Target lattice parameter a of SrCaTi2O6 (P4/mmm): determination of the pressure

Calculations with rigid-ion Morse in LAMMPS determine the pressure at which the lattice parameter a of SrCaTi2O6 (P4/mmm) comes to 3.8405 Å, within 0.0030 Å. The accessible settings are limited to 0, 2.5, 5 and 7.5 GPa.

The first run, at 0 GPa, gives 3.8847 Å. So far the value is too high, and pressure usually shortens the lattice parameters. This points to 5 GPa, which gives 3.8500 Å. A linear estimate from the last two runs puts the target near 6.4 GPa. The closest setting available is 7.5 GPa, which gives 3.8342 Å. Between the neighbouring settings 5 GPa and 7.5 GPa, the results pass the target 3.8405 Å without either coming within the tolerance. Setting 7.5 GPa comes closest, with 3.8342 Å. By linear interpolation the target would be reached at about 6.5 GPa.